To find which of 9 elemental crystals reached a shear modulus of 45.24 GPa, within 2.00 GPa, candidates were calculated singly with PBEsol in SIESTA 5.4.2.

The table below shows the volume per atom for every candidate, taken from earlier calculations.

```
candidate      volume per atom (Å³)
Pb (hcp)                      30.43
Pd (hcp)                      14.51
Sn (diamond)                  35.38
Si (P6_3/mmc)                 20.37
Si (Cmcm)                     21.83
C (diamond)                    5.73
Zr (bcc)                      21.92
Al (hcp)                      16.43
Mn (bcc)                      10.43
```

Among elemental crystals, a larger volume per atom had mostly gone together with a lower shear modulus in earlier results. The search made use of this.

The calculation for Zr, the first candidate, gave 10.38 GPa. Since the value was below the target, Si (P6_3/mmc) was tried next, with a smaller volume per atom of 20.37 Å³. The result was 58.29 GPa. Too high, and the search moved to a larger volume per atom, choosing Si (Cmcm) (21.83 Å³), which gave 45.42 GPa. This crystal met the target, and the search ended there.